For SnSeS (Imma), we search for the thickness of a film with (110) faces that brings the band gap to 0.543 eV within 0.020 eV. Each run is a PBE calculation in VASP 6.6.1. Only the settings 5.4, 8.1, 10.8 and 13.5 Å can be computed, and the search is restricted to these values.

The first run, at 13.5 Å, gives 0.483 eV.
Since the first run, at the very edge of the range, fell short of the target, the search could only move one way. The run at 8.1 Å followed and returned 0.671 eV.
The target lies between the results at 8.1 Å and 13.5 Å, so we try 10.8 Å, which lies between them. It gives 0.556 eV.
This meets the target of 0.543 eV within the tolerance, so no further runs are needed.